# The lattice parameter b of GeSn (Pmma) as a function of share of Sn replaced by Si: locating a target value

At what share of Sn replaced by Si does the lattice parameter b of GeSn (Pmma) reach 4.241 Å, to within 0.020 Å? We answer this with r2SCAN calculations in the unnamed code. Since calculations could be done at 0, 25, 50, 75 and 100 % only, the question must be answered among these values.

At 100 %, the starting point, the result is 3.926 Å. Too low at the outermost setting: the remaining candidates all lie on one side. Moving to 50 %, we obtain 4.113 Å.

A linear estimate based on the last two results gives about 16 %. The closest setting available is 25 %, and there the result is 4.230 Å. We stop here, since 4.230 Å at 25 % lies within the tolerance. This took three runs.